We want to find the biaxial strain in the (001) plane at which InN (zinc blende) has a mean nearest-neighbour distance of 2.1749 Å, give or take 0.0020 Å. The runs use PBE in VASP 6.6.1. Calculations are possible at -4.5, -3, -1.5 and 0 %, and at no other settings.

Our first setting is 0 %, which gives 2.1875 Å.

The result so far is too high. Since stretching a crystal usually moves its atoms apart, the next run moves to -3 %, which gives 2.1717 Å.

We now know the target falls between -3 % and 0 %. At -1.5 %, between the two, we get 2.1796 Å.

The closest result is 2.1717 Å, from -3 %, but it is still outside the tolerance. The target 2.1749 Å lies between the results for the neighbouring settings -3 % and -1.5 %, and a linear estimate places it at about -2.4 %.

Every run so far appears in the table below, in the order in which it was made.

| strain (%) | mean nearest-neighbour distance (Å) |
|---|---|
| 0 | 2.1875 |
| -3 | 2.1717 |
| -1.5 | 2.1796 |